# A target elastic constant C33 among crystals that contain aluminium

Among 9 crystals that contain aluminium, the aim is to find one with an elastic constant C33 of 303.05 GPa, within 10.00 GPa, by calculating the elastic constant C33 with PET-OMat-S in UPET 0.3.1 for one candidate after another. The mean nearest-neighbour distance of each candidate is known from earlier calculations and is listed below.

| candidate | structure | mean nearest-neighbour distance (Å) |
|---|---|---|
| Al4InN5 | R-3m | 2.079 |
| Al6CoNi3 | P3m1 | 2.432 |
| AlCo3Pb2 | I4/mmm | 2.654 |
| Al5Ga3B2As10 | R3m | 2.360 |
| AlFeAu2O4 | R-3m | 1.995 |
| GaAlN2 | P3m1 | 1.920 |
| YAl2GaN4 | P-42m | 1.986 |
| AlInB2N4 | P-4m2 | 1.744 |
| AlIn5As3N3 | P3m1 | 2.321 |

For crystals that contain aluminium, earlier results indicate that the elastic constant C33 is mostly lower where the mean nearest-neighbour distance is larger. The search uses this as a guide. The search starts with YAl2GaN4, which gives 215.21 GPa. Since the result is too low, the next candidate has a smaller mean nearest-neighbour distance. This is AlInB2N4, at 1.744 Å, and it gives 429.85 GPa. On a straight line through the two latest results, the target lies near a mean nearest-neighbour distance of 1.887 Å. Among the remaining candidates, GaAlN2 (1.920 Å) is closest and yields 363.08 GPa. The search ends here without a suitable crystal. Its guiding rule, applied to the results obtained so far, points to a mean nearest-neighbour distance between 1.920 Å and 1.986 Å, yet no remaining candidate lies in this interval. Closest was GaAlN2, with 363.08 GPa.